Screening of crystals that contain strontium for bulk modulus

The search seeks, among 13 crystals that contain strontium, one with a bulk modulus of 118.6 GPa to within 4.0 GPa, calculating each candidate in turn with MACE-MPA-0 in MACE 0.3.16.

From earlier calculations, the candidates have the following volumes per atom.

```
candidate                  volume per atom (Å³)
SrYCo4C4 (F222)                          11.570
Sr2ZrSnO6 (C2/m)                         14.037
Sr2GaAgO4 (P4/mmm)                       15.942
Sr4Ti2NbSnO12 (I4/mmm)                   13.020
SrCaZr2O6 (Pmm2)                         14.897
Sr2LiReO6 (Fm-3m)                        12.494
SrGaGeH (P3m1)                           19.182
SrPtTeO6 (P312)                          14.828
SrRuO3 (cubic perovskite)                12.620
Sr2ZrNbO6 (P4/m)                         13.958
SrSn2PbO6 (Pmm2)                         14.108
SrNbAl2O6 (P4/mmm)                       10.235
Sr2HfSnO6 (P4/m)                         13.817
```

In earlier results for crystals that contain strontium, those with a larger volume per atom mostly showed a lower bulk modulus. Candidates are chosen with this in mind. Calculation begins with SrPtTeO6, whose bulk modulus is 93.7 GPa. Too low, so the search turns to a smaller volume per atom, choosing Sr2HfSnO6 (13.817 Å³), which gives 144.8 GPa. From the last two results, a linear estimate gives a volume per atom of about 14.335 Å³. The closest candidate left is SrSn2PbO6 (14.108 Å³), which gives 119.1 GPa. This crystal is therefore the one sought, and the search ends.